The target is a mean nearest-neighbour distance of 1.9254 Å for ScAlN2 (Cm), with a tolerance of 0.0004 Å. We vary the biaxial strain in the (010) plane and compute each setting with PET-MAD-S 1.6+D3(BJ) in UPET. Runs are possible only at -1.5, -1, -0.5 and 0 %, and the search therefore stays within this set.

Starting at 0 %, we find 1.9281 Å.

The current value is too high. Since stretching a crystal usually moves its atoms apart, the search moves to −0.5 %, which gives 1.9251 Å. This lies within the tolerance, and the search ends after two runs.